Which crystal to pick among films with (110) faces for a target electron affinity

The goal here is to find, among 10 films with (110) faces, one with an electron affinity of 3.484 eV, within 0.100 eV. Candidates were calculated one after another with r2SCAN in GPAW.

Earlier calculations give the following values of band gap for the candidates.

```
candidate	crystal structure	film	band gap (eV)
Ge(110)	Ia-3	4.9 Å, H-capped	1.73
ZrSnS4(110)	Imma	10.3 Å	1.38
AlCuS2(110)	I-42d	7.4 Å	2.08
GaAs(110)	zinc blende	10.2 Å	1.09
AlP(110)	zinc blende	3.9 Å	2.66
BeSiAs2(110)	I-42d	15.1 Å	0.65
PbTe(110)	rock salt	13.7 Å	1.08
Ba2CaMoO6(110)	Fm-3m	5.9 Å	2.83
Cs2IBr(110)	P4/mmm	6.2 Å	4.43
InN(110)	zinc blende	5.3 Å	0.76
```

For films with (110) faces, previous calculations suggest a simple rule: where the band gap is larger, the electron affinity is mostly smaller. The next candidate is picked accordingly. The first candidate is PbTe(110), whose electron affinity comes out at 3.840 eV. Too high, so we looked for a larger band gap. The choice is ZrSnS4(110), whose band gap is 1.38 eV, and the result is 5.053 eV. Here ZrSnS4(110) moved the result away from the target, against expectation from the rule of thumb. The band gap alone does not settle it, and we go on. Since the value is too high, the next candidate should have a larger band gap. That is Ba2CaMoO6(110), at 2.83 eV, and it yields 2.047 eV. Drawing a straight line through the two most recent results gives a band gap of roughly 2.14 eV. Among those left, AlCuS2(110) (2.08 eV) is nearest, and its result is 3.547 eV. This crystal meets the target of 3.484 eV and is the one we wanted. The search took four runs.